**The thickness of a film with (111) faces that gives Fe (bcc) a chosen density of states near the Fermi level**

Calculations with PBE, run in GPAW, were used to find the thickness of a film with (111) faces that brings the density of states near the Fermi level of Fe (bcc) to 1.241 states/eV per atom, allowing a deviation of 0.020 states/eV per atom. The crystal structures used here had been relaxed beforehand with PBEsol. For this question the available runs cover 4.9, 8.1, 11.3 and 14.6 Å only.

The opening run is made at 4.9 Å and comes out at 1.462 states/eV per atom. Too high at the extreme setting, so the next run moves inward. At 8.1 Å the result is 1.239 states/eV per atom. The value is close enough to the target of 1.241 states/eV per atom, which ends the search after two runs.